The task is to tune the strain along [11-20] under uniaxial stress for Hg6TeSeS4 (P3m1) until its volume per atom is 28.14 Å³, give or take 0.02 Å³. Each run is an r2SCAN calculation in VASP. Runs are possible only at -3, -2, -1 and 0 %.

Starting at −3 % gives 27.99 Å³. The current result is too low. We know that stretching a crystal usually gives it more volume. So we move to −2 %. The result there is 28.09 Å³. The last step went the right way, but not far enough. So we go further, to −1 %. This gives 28.17 Å³. We stop here with no setting found. The results for −2 % and −1 % lie on either side of 28.14 Å³, and no setting lies between them. Both miss the tolerance. The closest result is 28.17 Å³, from −1 %. The target would be reached at about −1.4 % on a straight line.